Screening films that contain silver by ionisation energy

Calculations with r2SCAN in GPAW are run on 11 films that contain silver, one after the other, until one has an ionisation energy of 4.86 eV within 0.09 eV. Earlier calculations give the band gap for each candidate. These values are listed below.

\begin{tabular}{lrrr}
\hline
candidate & crystal structure & film & band gap (eV) \\
\hline
CsAgCl2(001) & Cmcm & 11.1 Å & 3.281 \\
Zn2AgBO4(100) & I-42m & 11.8 Å & 1.059 \\
BaAgAs(11-20) & P6\_3/mmc & 9.1 Å & 0.674 \\
Ag3PSe4(100) & Pmn2\_1 & 7.8 Å & 1.748 \\
Ag2S(010) & Cmcm & 3.5 Å & 2.702 \\
Ag4TeSe(010) & Pc & 8.7 Å & 0.796 \\
SrAgAs(11-20) & P6\_3/mmc & 4.4 Å & 0.808 \\
InAgS2(110) & I-42d & 8.4 Å & 1.583 \\
BaAg2SnS4(010) & I222 & 10.7 Å & 1.588 \\
Ag4WO4(110) & I4/mmm & 9.9 Å & 1.153 \\
AgInTe2(110) & I-42d & 4.5 Å & 1.985 \\
\hline
\end{tabular}

For films that contain silver, a larger band gap mostly goes with a higher ionisation energy. The choice of candidate follows this. The first candidate is SrAgAs(11-20). Its ionisation energy comes out at 3.82 eV. The value is below the target, so we pick a larger band gap. Ag3PSe4(100) has 1.748 eV and gives 5.65 eV. From a straight line through the last two points, the target lies near a band gap of 1.342 eV. We take Ag4WO4(110), at 1.153 eV, and get 4.91 eV. This meets the target of 4.86 eV. The search ends here.